What strain along [111] under uniaxial stress gives ZnIn2S4 (spinel) the transverse strain we are after

To find the strain along [111] under uniaxial stress at which ZnIn2S4 (spinel) has a transverse strain of 0.471 % (within 0.040 %), I did a series of LDA runs with VASP. The calculations can only be run at -1.6, -0.8, +0.8 and +1.6 %.

A first calculation at +1.6 % came out at −0.419 %. Because a crystal that is stretched in one direction usually shrinks across it, a value that is too low tells you which side of the range to search. I therefore went to +0.8 % and got −0.213 %.

A straight line through the last two runs reaches the target at about −1.86 %. The nearest available setting is −1.6 %, which gave 0.448 %. That falls within the tolerance, so no further runs were needed.